Search over the thickness of a film with (100) faces for a desired mean nearest-neighbour distance of Nb2C (Pnma)

This search looks for the thickness of a film with (100) faces that brings the mean nearest-neighbour distance of Nb2C (Pnma) to 2.1376 Å, with a tolerance of 0.0020 Å, using PBEsol calculations run in Quantum ESPRESSO 7.5. The available settings for this search are 5.4, 10.9, 16.3 and 21.7 Å, so the answer has to be taken from these alone.

We begin at 16.3 Å, which yields 2.1470 Å. This is too high, and a single run does not show which way to go. A second run at 10.9 Å gives 2.1370 Å. The result is close enough to the target of 2.1376 Å, and the search stops after two runs.